Finding the biaxial strain in the (001) plane that gives InPS4 (I-4) a target density

For InPS4 (I-4), which biaxial strain in the (001) plane brings the density to 2.933 g/cm³, within 0.004 g/cm³? Each trial is a SevenNet-0 calculation in SevenNet 0.13.0. The available settings are -2, -1, 0, +1 and +2 %. There are no runs at any other setting.

Starting point: 0 %, which gives 2.949 g/cm³. Current value: too high. The physics says that stretching a crystal usually lowers its density, so the next setting is +1 %, and it yields 2.931 g/cm³.

That is within the tolerance, so the search stops here. Between the runs, interpolation puts exactly 2.933 g/cm³ at roughly +0.89 %.